## Biaxial strain in the (0001) plane as a means of setting the mean nearest-neighbour distance of Ge2As2Te5 (P-3m1)

The aim is to find, by calculation with rev-vdW-DF2 in VASP, the biaxial strain in the (0001) plane for which the mean nearest-neighbour distance of Ge2As2Te5 (P-3m1) equals 2.8921 Å within 0.0020 Å. Calculations are available at -2, -1, 0, +1 and +2 % and at no other settings.

We begin at 0 %, where the calculation yields 2.9152 Å.

It is known that stretching a crystal usually moves its atoms apart. Given a value that is too high, the search turns to −1 %, where the result is 2.9033 Å.

A linear estimate from the last two results puts the target near −1.9 %. The closest setting that can be used is −2 %, where the result is 2.8918 Å.

The target of 2.8921 Å is thereby met within the tolerance, after three runs in all.